At which strain along [111] under uniaxial stress does the density of BaTiO3 (cubic perovskite) come to 6.126 g/cm³, within 0.007 g/cm³? Runs with rigid-ion Morse in LAMMPS were made to find out. Runs were possible only at the following settings: -3.6, -2.4, -1.2 and 0 %.

At −3.6 %, the first run gave 6.172 g/cm³.

So far the value had been too high. It is known that stretching a crystal usually lowers its density. On that basis −2.4 % was chosen next, and it gave 6.129 g/cm³.

The value lay within the tolerance, which ended the search.